The objective was a lattice parameter c of 21.37 Å (tolerance 0.30 Å) for CsPt2Se3 (R-3m), adjusted through the pressure. Runs were done in UPET with PET-MAD-S 1.6. The calculations could be set up at 0, 2, 4 and 6 GPa and at no other settings.

Run one was done at 0 GPa and gave 21.85 Å. The last result was too high. The next setting, 4 GPa, was chosen on the side indicated by the fact that pressure usually shortens the lattice parameters. It gave 19.97 Å. The runs at 0 GPa and 4 GPa fell on either side of the target. The intermediate setting 2 GPa gave 20.52 Å. The search was closed with no setting inside the tolerance. Results for 0 GPa and 2 GPa, which were neighbours in the available set, lay on either side of 21.37 Å. 0 GPa gave the closer value, 21.85 Å. A straight-line fit between them reached the target at approximately 0.7 GPa.